### A target longitudinal speed of sound among crystals of three elements

The goal is to find, among 13 crystals of three elements, a crystal with a longitudinal speed of sound of 3.0 km/s. A deviation of 0.2 km/s is accepted. The longitudinal speed of sound of each candidate is computed separately with PBEsol in the unnamed plane-wave code.

Earlier calculations provide one volume per atom per candidate. The table lists these values.

| candidate | volume per atom (Å³) |
|---|---|
| Li9SbAs2 (Immm) | 15.07 |
| Si3Sn3N8 (Cc) | 13.37 |
| TaSi3C4 (P3m1) | 11.23 |
| BaTiSe3 (cubic perovskite) | 24.82 |
| KDyTe2 (R-3m) | 34.41 |
| AlCuRu2 (Heusler) | 12.85 |
| Y2CuO4 (I4/mmm) | 12.07 |
| Al4CuW (I4/mmm) | 17.48 |
| KGdTe2 (R-3m) | 34.86 |
| Ti4C3N (Pm-3m) | 9.73 |
| ScTl3C3 (P6_3/mmc) | 16.64 |
| Y3InN (Pm-3m) | 21.58 |
| BaTiO3 (cubic perovskite) | 12.51 |

Within crystals of three elements, the volumes per atom and longitudinal speeds of sound from earlier results mostly move in opposite directions. A larger volume per atom thus points to a lower longitudinal speed of sound. This guides which candidate is tried next.

The first candidate is Y3InN. Its longitudinal speed of sound comes out as 5.6 km/s. The result exceeds the target. So we choose KDyTe2, whose volume per atom is larger at 34.41 Å³. Its result is 3.0 km/s. This crystal meets the requirement. The search ends after two runs.